Target: a density of 7.351 g/cm³ for SnPbSe2 (P4/mmm), within 0.040 g/cm³. The setting to vary is the share of Se replaced by S. All runs use PET-OMAD-S in UPET. The search is limited to 0, 25, 50, 75 and 100 %. Runs cannot be made at any other setting.

The search starts at 75 %. The result is 6.756 g/cm³.
The result lies below the target. A second setting is needed to see the trend. At 50 %, the value is 6.955 g/cm³.
The last two runs suggest, on a straight line, a setting of about 0 %. The nearest available one is 0 %. At 0 %, the value is 7.324 g/cm³.
This is within the tolerance. The search ends.